# A target ionisation energy among films that contain bromine

We are looking among 13 films that contain bromine for one with an ionisation energy of 8.3 eV, give or take 0.1 eV. Each candidate is calculated separately with PBE0@PBE in GPAW. Before these calculations, the structures had been relaxed with r2SCAN. For each candidate, the band gap is already known from earlier calculations, as listed here.

\begin{tabular}{lrrr}
\hline
candidate & crystal structure & film & band gap (eV) \\
\hline
PbSbS2Br(100) & C2/m & 13.7 Å & 2.386 \\
Rb2SnBr6(111) & Fm-3m & 18.4 Å & 3.223 \\
Cs2SnBr6(111) & Fm-3m & 18.7 Å & 3.364 \\
Mg4PBr5(10-10) & P-62m & 13.6 Å & 3.927 \\
RbBr(110) & rock salt & 12.4 Å & 5.583 \\
RbBrO3(11-20) & R3m & 9.2 Å & 6.581 \\
CsCdBr3(10-10) & P6\_3/mmc & 6.6 Å & 5.109 \\
H4BrN(110) & P-43m & 11.2 Å & 5.681 \\
Na3BrCl2(110) & I4/mmm & 11.4 Å & 6.660 \\
K2HBrO(100) & P2\_1/m & 6.3 Å & 5.544 \\
BaBr2(001) & Pnma & 9.9 Å & 6.433 \\
SrBrF(100) & P4/nmm & 4.2 Å & 6.642 \\
CsCaBr3(10-10) & P6\_3/mmc & 6.7 Å & 6.628 \\
\hline
\end{tabular}

Among films that contain bromine, a larger band gap has mostly gone with a higher ionisation energy in earlier results. That guides which candidate we try.

1. For H4BrN(110), the first candidate, the ionisation energy is 6.8 eV.
2. The result falls short, so we pick SrBrF(100), whose band gap is larger at 6.642 eV. We get 8.3 eV.

The search stops with this crystal, since it is the one we were looking for.